To find a crystal among 9 crystals of space group P6/mmm whose density of states near the Fermi level is 0.39 states/eV per atom, within 0.01 states/eV per atom, we run HSE06 calculations in the unnamed plane-wave code for one candidate at a time.

The table below lists the volume per atom of each candidate, taken from earlier calculations.

| candidate | volume per atom (Å³) |
|---|---|
| BaGa2 | 29.27 |
| FeSb | 19.80 |
| FeSn | 19.33 |
| TiCu2 | 13.23 |
| SrGa2Ag3 | 21.36 |
| NiGe | 13.81 |
| Cu2Mo | 12.91 |
| Ti4Al3 | 16.07 |
| SrGa2Au3 | 20.80 |

Since earlier results for crystals of space group P6/mmm show that a larger volume per atom mostly goes with a lower density of states near the Fermi level, this trend serves as a guide in the search.

For NiGe, the first candidate, the result is 0.45 states/eV per atom. The value lies above the target, so the next candidate should have a larger volume per atom. We choose Ti4Al3 (16.07 Å³) and obtain 0.39 states/eV per atom. It matches the target of 0.39 states/eV per atom, and the search stops with this crystal.